## Selecting among crystals that contain zinc by band gap

The aim is to find which of 11 crystals that contain zinc has a band gap of 1.197 eV, to within 0.090 eV. The band gap is calculated with PBE in GPAW, one candidate at a time. Earlier calculations provide the mean nearest-neighbour distance of every candidate, as listed in the following table.

```
candidate          mean nearest-neighbour distance (Å)
Hf2ZnGeP4 (I-4)                                 2.4625
Zn4NiCu (P6/mmm)                                2.4844
ZnCdBi4S8 (I-4)                                 2.5484
Zn3TeS2 (I-4m2)                                 2.4289
ZnIn2Se4 (I-4)                                  2.5385
Zn4B3SbO10 (Cm)                                 1.5816
Zn5CdSeS5 (P3m1)                                2.3798
MgZnAl4O8 (F-43m)                               1.9433
Y3ZnTlAsP3 (R3m)                                2.6495
Y2ZnSnS6 (P-6m2)                                2.5255
Nb3Zn (Pmm2)                                    2.6833
```

Previous work on crystals that contain zinc shows that a larger mean nearest-neighbour distance usually goes with a smaller band gap. Within crystals that contain zinc, this serves as a guide when choosing which candidate to calculate. The first calculation, for Y3ZnTlAsP3, yields 0.970 eV. Since the result falls short of the target, ZnCdBi4S8 is chosen next for its smaller mean nearest-neighbour distance of 2.5484 Å. Its value is 1.166 eV. This crystal matches the target within the tolerance and is the one sought.